At which strain along [001] under uniaxial stress does the volume per atom of BaSn2PbO6 (P4/mmm) come to 14.431 Å³, to within 0.007 Å³? Calculations with SevenNet-0 in SevenNet are used to find out. Runs are limited to -0.5, 0, +0.5 and +1 %.

A first calculation at 0 % yields 14.377 Å³.

The current result is too low. Since stretching a crystal usually gives it more volume, the next run uses +1 %, on the side this indicates. It gives 14.451 Å³.

A straight line through the last two points meets the target at about +0.73 %, so the next run is at +0.5 %, the nearest available setting. It gives 14.414 Å³.

Of the available settings, +0.5 % and +1 % are neighbours whose results lie on either side of the target of 14.431 Å³, both outside the tolerance. +0.5 % gives the closest value, 14.414 Å³. The target would be reached at about +0.73 % on a straight line between the two results.